Finding the biaxial strain in the (110) plane at which the lattice thermal conductivity at 300 K of SiC (zinc blende) is 383.06 W/(m K), within 3.00 W/(m K), took several PBEsol calculations in the unnamed code, which I describe below. The settings open to us are 0, +0.5, +1 and +1.5 %, and no other values can be run.

My starting point was 0 %, and the result there was 451.62 W/(m K). With the first run at the very end of the range and its value too high, there was just one direction left to go. +0.5 % came next and gave 430.00 W/(m K). From a linear estimate based on the last two runs, the target should lie near +1.59 %, so I went to the nearest available setting, +1.5 %, and got 384.89 W/(m K). Since this lies within the tolerance, the search was complete after three runs.